Lattice thermal conductivity at 300 K across crystals of space group Immm: search for a target value

I wanted to find which of 10 crystals of space group Immm has a lattice thermal conductivity at 300 K of 13.98 W/(m K), within 0.50 W/(m K), calculating the lattice thermal conductivity at 300 K for one candidate at a time with PBEsol in VASP. Known mean atomic mass of the candidates:

| candidate | mean atomic mass (u) |
|---|---|
| Rb2PtS2 | 86.03 |
| ZrTiGe2O8 | 34.36 |
| Mg3Cd2O5 | 37.77 |
| Rb2PtTe2 | 124.24 |
| Sc2InN3 | 41.13 |
| ScIn2N3 | 52.77 |
| Cs2PtS2 | 105.00 |
| ZrTiSi2O8 | 26.94 |
| Rb2PtSe2 | 104.79 |
| Ge3SnO8 | 38.72 |

To choose among the candidates, I rely on earlier results for crystals of space group Immm, which show that those with a higher mean atomic mass mostly have a lower lattice thermal conductivity at 300 K.

Starting candidate: Cs2PtS2, result 3.59 W/(m K). Since the value falls short of the target, I took Sc2InN3, whose mean atomic mass is lower at 41.13 u. The result was 13.68 W/(m K). This is the crystal the search was meant to find, and no further candidates need checking.